# Matching a target density within a set of crystals that contain phosphorus

The task is to pick, from 13 crystals that contain phosphorus, a crystal whose density is 7.1 g/cm³, within 0.2 g/cm³. The density is computed with PBEsol in the unnamed plane-wave code, one candidate after another.

The mean atomic mass is already known for every candidate, as listed below.

<table>
<tr><th>candidate</th><th>mean atomic mass (u)</th></tr>
<tr><td>Ga2PN (R3m)</td><td>46.11</td></tr>
<tr><td>TiP (P6_3/mmc)</td><td>39.42</td></tr>
<tr><td>WP2 (C2/m)</td><td>81.93</td></tr>
<tr><td>InP3 (R-3m)</td><td>51.94</td></tr>
<tr><td>MoP (WC type)</td><td>63.46</td></tr>
<tr><td>Ni2P (P-62m)</td><td>49.45</td></tr>
<tr><td>NbP (CsCl type)</td><td>61.94</td></tr>
<tr><td>Rb3P (Fm-3m)</td><td>71.84</td></tr>
<tr><td>GaP (wurtzite)</td><td>50.35</td></tr>
<tr><td>Ga4SbP3 (P-43m)</td><td>61.70</td></tr>
<tr><td>Si3P4 (I-43d)</td><td>29.74</td></tr>
<tr><td>ReP2 (CdI2 type)</td><td>82.72</td></tr>
<tr><td>GaP (zinc blende)</td><td>50.35</td></tr>
</table>

In crystals that contain phosphorus, the mean atomic mass and density have tended to move together in earlier results: a higher mean atomic mass mostly means a higher density. That guides the search.

For the first calculation I took ReP2. The result is 10.0 g/cm³.

Since the result is too high, I moved to a crystal with a lower mean atomic mass, namely MoP (63.46 u), which gives 7.6 g/cm³.

Drawing a straight line through the last two points, the target corresponds to a mean atomic mass near 59.45 u. The nearest remaining crystal is Ga4SbP3 (61.70 u), which gives 4.6 g/cm³.

Since the result is too low, I moved to a crystal with a higher mean atomic mass, namely NbP (61.94 u), which gives 7.0 g/cm³.

So NbP is the answer, with 7.0 g/cm³. In total this needed four runs.